Selecting by Debye temperature among crystals that contain molybdenum

I sought, among 12 crystals that contain molybdenum, a crystal with a Debye temperature of 602 K within 20 K. The Debye temperature was computed with PBEsol in the unnamed code, one candidate at a time. For each candidate I already have the mean nearest-neighbour distance from previous calculations, which the following table lists.

| candidate | structure | mean nearest-neighbour distance (Å) |
|---|---|---|
| HfVMo2 | P2/m | 2.658 |
| NbRuMoC | P-6m2 | 2.268 |
| HfTi2MoSi4 | Pm | 2.480 |
| Al2W3Mo3 | R32 | 2.539 |
| Nb2Mo3N5 | P-6m2 | 2.178 |
| PtRhMo6 | Pm-3 | 2.531 |
| MoB | I4_1/amd | 2.082 |
| TaW3Mo | Fmm2 | 2.721 |
| TaWMoN3 | P3m1 | 2.174 |
| CoCuRhMo | I-4m2 | 2.574 |
| ZrTiMo2N4 | P3m1 | 2.143 |
| WMoC | Pmn2_1 | 2.096 |

For crystals that contain molybdenum, previous results indicate that the Debye temperature is mostly lower when the mean nearest-neighbour distance is larger. This tells me which candidate to take next.

The first candidate is Al2W3Mo3, with a Debye temperature of 451 K.

This is too low, so I turned to a crystal with a smaller mean nearest-neighbour distance: NbRuMoC, whose mean nearest-neighbour distance is 2.268 Å. It gives 500 K.

As the value is too low, I went on to WMoC, whose mean nearest-neighbour distance of 2.096 Å is smaller. The calculation gives 523 K.

Too low. The next choice is therefore MoB, with a smaller mean nearest-neighbour distance of 2.082 Å. Its result is 762 K.

The search therefore ends without a match. Taken together with the rule I followed in choosing candidates, the results so far place the wanted crystal at a mean nearest-neighbour distance between 2.082 Å and 2.096 Å, yet none of the candidates I have not tried falls in that interval. The nearest result came from WMoC, at 523 K.